Goal: one of 15 crystals of space group P-6m2 with a formation energy of -0.78 eV/atom, within 0.08 eV/atom. Candidates are calculated singly with PBEsol in Quantum ESPRESSO.

Below, each candidate is listed with its mean atomic mass, which I already have.

```
candidate,mean atomic mass (u)
V2SeS,53.2
Mg3SeS2,36.0
Ta3Mn3Sn2,118.1
TiTaC2,63.2
Nb2VCN2,46.1
Y2CuAgO4,51.7
La2Zn2CoNi7,73.2
RbIn6Au4,142.0
TaNbCo6,78.4
CrMo2N3,47.7
VWN2,65.7
Ni3Pd,70.6
TaWC2,97.2
Li2CuAgF4,32.7
BaLiBi,117.8
```

Earlier results for crystals of space group P-6m2 show that those with a higher mean atomic mass mostly have a higher formation energy. I use this to choose the next candidate. First I calculate Li2CuAgF4 and get -1.88 eV/atom. Below the target. A crystal with a higher mean atomic mass comes next, TaNbCo6 with 78.4 u, giving -0.22 eV/atom. Linear estimate from the last two runs: a mean atomic mass of about 63.0 u. Of those left, TiTaC2 (63.2 u) is nearest and gives -0.60 eV/atom. Drawing a straight line through the last two points, I expect the target near a mean atomic mass of 56.0 u. I take V2SeS, at 53.2 u the nearest one left, and get -0.82 eV/atom. With this crystal the search is complete after four runs.